Selecting from films that contain arsenic by band gap

Calculations with PBEsol in GPAW were run on 8 films that contain arsenic, one at a time, to find one whose band gap reached 0.83 eV within 0.03 eV. The table below records the mean nearest-neighbour distance of the candidates, taken from earlier calculations.

| candidate | crystal structure | film | mean nearest-neighbour distance (Å) |
|---|---|---|---|
| GaBSbAs(11-20) | R3m | 7.7 Å | 2.190 |
| TaGeAs(0001) | – | 9 Å, As at the surface | 2.637 |
| NaAs(100) | P2_12_12_1 | 5.9 Å | 2.637 |
| Ga3In2SbAs4(010) | Cm | 6.3 Å | 2.510 |
| LiBeAs(100) | P4/nmm | 14.9 Å | 2.388 |
| CdGeAs2(110) | I-42d | 8.4 Å | 2.463 |
| NbAs(110) | I4_1md | 8.5 Å | 2.552 |
| Ga2SbAs(11-20) | P3m1 | 6.2 Å | 2.497 |

Guide for the choice: in earlier results for films that contain arsenic, those with a larger mean nearest-neighbour distance mostly had a smaller band gap. Started with Ga3In2SbAs4(010), which gave 0.23 eV. Since the value was too low, the next candidate needed a smaller mean nearest-neighbour distance. LiBeAs(100), at 2.388 Å, was run and gave 1.17 eV. From a straight line through the last two points, the target lay at a mean nearest-neighbour distance of about 2.432 Å. CdGeAs2(110), at 2.463 Å, was the closest match left, and it gave 0.57 eV. Stopped the search after three runs. The results and the search rule placed the mean nearest-neighbour distance of the wanted crystal between 2.388 Å and 2.463 Å. No remaining candidate had a mean nearest-neighbour distance in that range. The closest was CdGeAs2(110), with 0.57 eV.